Looking through crystals of four elements for the right effective electron mass

Here is the search for an effective electron mass of 0.286 mₑ, within 0.020 mₑ, among 12 crystals of four elements. Each candidate was calculated in turn with HSE06 in VASP.

Earlier calculations already give the minimum direct gap of every candidate, listed below.

| candidate | minimum direct gap (eV) |
|---|---|
| Mg2AlAgSe4 (I-42m) | 2.925 |
| AlHgNO (Pmma) | 3.237 |
| Li8SnPbO8 (Amm2) | 3.579 |
| ZnSiBiSb (I2_12_12_1) | 0.407 |
| In2AgAsSe2 (I-4m2) | 0.570 |
| SrMg2AsP (P3m1) | 2.643 |
| Na2AlBSe4 (I-4) | 3.701 |
| Na2AlGaS4 (I-4) | 4.324 |
| MgSnBiP (I2_12_12_1) | 0.472 |
| Mg2AlCuS4 (I-42m) | 3.522 |
| LaBiTeO2 (I4mm) | 1.830 |
| Mg2ZnCdTe4 (Cm) | 2.290 |

The guide here was a trend from earlier results for crystals of four elements, in which a larger minimum direct gap mostly comes with a larger effective electron mass. I started with Mg2AlCuS4, which gave 0.248 mₑ. Too low, so I picked Na2AlBSe4, whose minimum direct gap of 3.701 eV is larger. Its result was 0.233 mₑ. That moved away from the target. So for Na2AlBSe4 the minimum direct gap alone doesn't decide it. With the result too low, Na2AlGaS4 came next because of its larger minimum direct gap (4.324 eV). It gave 0.299 mₑ. That matches the target of 0.286 mₑ, so the search among the crystals ended here after three runs.